Exercise: setting the minimum direct gap of ZrHfPb2O6 (R3m) by changing the pressure

Using RPBE in SIESTA 5.4.2, we search for the pressure at which the minimum direct gap of ZrHfPb2O6 (R3m) equals 3.115 eV within 0.005 eV. The structures used here come from an earlier relaxation with PBE. Keep in mind that runs exist for 0, 1.5, 3 and 6 GPa only.

Starting at 6 GPa, we obtain 3.047 eV.

Our first run sat at the end of the range of settings, and its value came out too low. Only settings on one side remain, so we try 1.5 GPa next, which gives 3.115 eV. The result is within the tolerance, and the search is finished after two runs.